This search looks among 9 sheets that contain tellurium for one whose minimum direct gap is 2.759 eV within 0.040 eV, calculating candidates one by one with r2SCAN+D3(BJ) in VASP 6.6.1.

Values of the mean nearest-neighbour distance from earlier calculations are available for all candidates and appear in the table that follows.

```
candidate	form	mean nearest-neighbour distance (Å)
GaInTeSe	3 layers	2.633
Sb2TeSe2	turned 180°, Se over Se	2.869
BiTeCl	3 layers	2.968
Ga2InTeSe2	single layer	2.531
GaTeCl	2 layers	2.330
HgPbTe2	parallel, Te over Hg	2.890
Ga5InTe6	2 layers	2.575
W3TeSe2S3	single layer	2.474
InSiTe3	2 layers	2.568
```

Previous results for sheets that contain tellurium suggest that their minimum direct gap mostly falls as the mean nearest-neighbour distance rises, being smaller where the mean nearest-neighbour distance is larger. This relation guided which candidates were tried.

The first candidate is Ga2InTeSe2, whose minimum direct gap comes out as 1.649 eV.

The value falls short of the target, so the next candidate has a smaller mean nearest-neighbour distance. This is GaTeCl, with 2.330 Å, and it gives 2.755 eV.

The search thus ends with this crystal as the one that was sought.